At which strain along [100] under uniaxial stress does the transverse strain of Si3Ge3Sn2 (Cm) reach -0.45 %, within 0.05 %? We answer this with PET-MAD-S 1.6 calculations in UPET. Runs are possible only at -2.4, -1.2, +1.2 and +2.4 %, so the answer is limited to these settings.

At +1.2 %, the first result is -0.25 %. Setting +2.4 % is tried next and gives -0.48 %. The choice follows from the last result being too high, since a crystal that is stretched in one direction usually shrinks across it.

With this, the target is met and the search is complete. By interpolation, the setting for exactly -0.45 % lies near +2.24 %.